**Setting the Young's modulus of NaF (rock salt) by share of F replaced by H**

Target: a Young's modulus of 54 GPa ± 2 GPa for NaF (rock salt). Setting varied: share of F replaced by H. Method: PBEsol in Quantum ESPRESSO. Runs are available only at 0, 25, 50, 75 and 100 %.

We begin at 100 % and obtain 48 GPa. With the first run at an end of the range and its result too low, the remaining candidates lie on one side. 75 % is run next and gives 53 GPa. The result matches the target of 54 GPa within the tolerance, so the search stops after two runs.